**Finding the pressure that gives W5Mo2N7 (P-6m2) a wanted density**

Question: what pressure gives W5Mo2N7 (P-6m2) a density of 14.155 g/cm³, within 0.010 g/cm³? Runs at several settings with r2SCAN in VASP 6.6.1 answer it. The calculations are limited to 0, 2, 4 and 6 GPa, and no other settings are possible.

Starting at 0 GPa, the value comes out as 14.008 g/cm³.

Current value: too low. Because pressure raises the density, the search moves toward 4 GPa. Result: 14.154 g/cm³. This is within the tolerance, so the search stops here.